The question is which of 13 crystals that contain zinc has a Debye temperature of 311.4 K, to within 7.0 K. The Debye temperature is calculated for one candidate at a time with vdW-DF-cx in SIESTA. The mean nearest-neighbour distance of each candidate is known from earlier calculations:

```
candidate     structure  mean nearest-neighbour distance (Å)
ZnO            wurtzite                                 1.98
Cu2ZnSnS4         I-42m                                 2.32
Zn4TeSe3          P-43m                                 2.51
ZnCuAgSnS4          I-4                                 2.35
ZnS              P6_3mc                                 2.33
CaZnTe2            R-3m                                 2.98
MgZn4Se2S3          R3m                                 2.39
Zn2NiCu            Pmmm                                 2.51
Zn6Mo             Fm-3m                                 2.67
Zn4Te3Se          P-43m                                 2.57
ZnO            P4_2/mnm                                 1.95
ZnAg2SnS4         I-42m                                 2.42
ZnO         zinc blende                                 1.99
```

As a guide: in earlier results for crystals that contain zinc, a larger mean nearest-neighbour distance usually came with a lower Debye temperature.

First up is ZnO (P4_2/mnm), which gives 385.3 K. That is too high, so a crystal with a larger mean nearest-neighbour distance is next: Cu2ZnSnS4, whose mean nearest-neighbour distance is 2.32 Å. It gives 307.6 K. This crystal is the one sought, and the search ends.